I wanted to find which of 16 crystals of space group P4/mmm that contain iridium has a longitudinal speed of sound of 4.19 km/s, within 0.07 km/s, calculating the longitudinal speed of sound for one candidate at a time with PBEsol in VASP 6.6.1.

From earlier calculations I already have the mean nearest-neighbour distance for every candidate, as shown in the following table.

| candidate | mean nearest-neighbour distance (Å) |
|---|---|
| PtIr | 2.74 |
| AgIr3 | 2.68 |
| AgIr2W | 2.71 |
| VIr | 2.65 |
| Hg2Ir | 2.75 |
| NiAgIr2 | 2.65 |
| AlCo2Ir | 2.51 |
| TiZnIr2 | 2.63 |
| HfIr | 2.82 |
| NbIrRu2 | 2.73 |
| CuIr | 2.62 |
| Y2CuIr | 2.94 |
| CoIr | 2.56 |
| NiIr | 2.57 |
| Co2NiIr | 2.48 |
| TaCu2Ir | 2.62 |

Earlier results for crystals of space group P4/mmm that contain iridium link the two properties: a larger mean nearest-neighbour distance mostly means a lower longitudinal speed of sound. I pick the candidate accordingly.

1. I began with PtIr, whose longitudinal speed of sound I calculated as 4.88 km/s.
2. To bring the value down, I picked HfIr, with a larger mean nearest-neighbour distance (2.82 Å), and got 4.17 km/s.

That matches the target of 4.19 km/s within the tolerance, so this is the crystal I was after.